Which of 15 crystals of space group P-43m has a shear modulus of 40.9 GPa, to within 3.0 GPa? The shear modulus is calculated for one candidate after another with PET-OMAD-S in UPET. Each candidate's volume per atom, taken from earlier calculations, appears in the following table.

\begin{tabular}{lr}
\hline
candidate & volume per atom (Å³) \\
\hline
Zn4S3O & 17.1 \\
Be4SeS3 & 14.8 \\
Lu3YNi4Sb4 & 20.1 \\
LuSc3Au4Sn4 & 22.4 \\
Na3Li4AgS4 & 18.8 \\
In4PN3 & 17.7 \\
In7Au4Sn & 23.5 \\
Ga4PN3 & 13.3 \\
Al4PN3 & 12.7 \\
LuY3Ni4Sb4 & 20.4 \\
In3BN4 & 12.4 \\
Si3Ge4Pb & 23.4 \\
Cd4AgAu3Sb4 & 23.5 \\
Cu4BrCl3 & 19.3 \\
Li4Al4SiGe3 & 17.5 \\
\hline
\end{tabular}

Guiding the choice is a rule from earlier results for crystals of space group P-43m: as volume per atom rises, shear modulus mostly falls. For the first candidate, Be4SeS3, the shear modulus comes out at 59.6 GPa. Too high. Next is In4PN3, whose volume per atom of 17.7 Å³ is larger, with a result of 38.6 GPa. The search is complete after two runs, since this crystal meets the target.